Here we're looking for the biaxial strain in the (0001) plane that gives TiSnS4 (P-3m1) a density of 4.02 g/cm³, within 0.01 g/cm³. The calculations are done with LDA in SIESTA 5.4.2. The runs are limited to 0, +0.8, +1.6 and +2.4 %, with nothing in between.

Starting at 0 %, we get 4.13 g/cm³. The value so far is too high, and we know that stretching a crystal usually lowers its density. That points us to +1.6 %, which gives 4.06 g/cm³.

A linear estimate based on the last two runs says about +2.51 %. The nearest setting we have is +2.4 %, giving 4.02 g/cm³. This is close enough to 4.02 g/cm³, within the tolerance, so the search is done after three runs.